The question was at which biaxial strain in the (10-10) plane the mean nearest-neighbour distance of MgCdSeS (P3m1) reaches 2.5605 Å, within 0.0020 Å. We answered it with PBE calculations in VASP 6.6.1. Only the settings -2.4, -1.2, 0, +1.2 and +2.4 % were available for the runs.

A first run was made at 0 % and gave 2.5533 Å.

Because stretching a crystal usually moves its atoms apart and the last result was too low, the next setting followed directly: +2.4 %. Its run gave 2.5689 Å.

Following a straight line through the last two points, the target should be reached near +1.1 %. We used +1.2 %, the nearest available setting, and obtained 2.5606 Å.

This was within the tolerance, so the search ended after three runs.